Target: mean nearest-neighbour distance of 1.705 Å for SiGeN2O (Cc), within 0.001 Å. Setting to vary: biaxial strain in the (010) plane. Calculations with PET-OMAD-S in UPET 0.3.1. Settings are limited to -3, -1.5, 0, +1.5 and +3 %. Other values cannot be run.

First calculation at 0 % gives 1.699 Å. So far the value is too low. We know that stretching a crystal usually moves its atoms apart. That points to +3 %, which gives 1.712 Å.

From a straight line through the last two results: about +1.4 %. Nearest setting, +1.5 %, gives 1.706 Å. This meets the target of 1.705 Å. Done after three runs.